Using PBEsol in Quantum ESPRESSO, we determine at which biaxial strain in the (0001) plane the transverse speed of sound of ScGaN2 (R-3m) comes to 4.127 km/s, within 0.030 km/s. The runs were limited to -1, 0, +1 and +2 %, and any answer has to be chosen from among these settings.

We begin at +2 %, where the calculation gives 3.921 km/s. Run one used an extreme setting and fell short of the target. With only one direction left to try, 0 % came next and gave 4.284 km/s. Drawing a straight line through the last two points gives about +0.9 % for the target. The nearest setting we can use is +1 %. It gives 4.115 km/s. That result is close enough to the target of 4.127 km/s, and no further runs are needed.

Each run mentioned above appears in the table below, listed in the order of execution.

| strain (%) | transverse speed of sound (km/s) |
|---|---|
| 2 | 3.921 |
| 0 | 4.284 |
| 1 | 4.115 |